# Search over share of N replaced by P for a target lattice parameter c of AlBN2 (P-4m2)

The aim is a lattice parameter c of 4.139 Å for AlBN2 (P-4m2), within 0.050 Å, and the share of N replaced by P needed for it is determined by calculation (PBEsol, VASP). The runs are limited to 0, 25, 50, 75 and 100 %, and no other settings can be calculated.

A first run was made at 25 %, giving 4.386 Å. As the value is too high and the direction could not yet be judged, a second run was carried out at 75 %. A value of 4.885 Å was obtained. A linear estimate from the last two runs places the target near 0 %. The closest available setting is 0 %, where 4.126 Å was obtained. The value is accepted, since it falls within the tolerance of the target. The search ends after three runs.